The search covers 12 single layers for an electron affinity of 5.07 eV, within 0.05 eV. Each candidate is run separately with LDA in VASP 6.6.1. Relaxation of the structures was done earlier with PBE+D3(BJ), not with the method used here.

The table lists the band gap of each candidate, as known from earlier calculations.

| candidate | band gap (eV) |
|---|---|
| BiClO | 2.65 |
| NbSe2Br2 | 1.00 |
| GaS | 2.41 |
| SiGeP2 | 1.62 |
| Bi2Se2S | 0.86 |
| Bi2TeSe2 | 1.07 |
| BiSbS3 | 0.68 |
| GaSe | 1.87 |
| LiPH2O2 | 5.21 |
| GaInTeSe | 1.18 |
| GaTe | 1.43 |
| HfTeS | 0.00 |

Since a larger band gap has mostly meant a smaller electron affinity for single layers in earlier results, the next candidate is picked by its band gap.

GaInTeSe comes first. Its electron affinity is 4.50 eV.

The result is too low. Next comes BiSbS3, whose band gap is smaller (0.68 eV). It gives 5.46 eV.

A straight line through the two latest results reaches the target at a band gap of about 0.88 eV. Next is Bi2Se2S, the closest left at 0.86 eV, giving 5.32 eV.

The result is too high. Next comes Bi2TeSe2, whose band gap is larger (1.07 eV). It gives 5.04 eV.

This is the crystal that was wanted, and the search ends.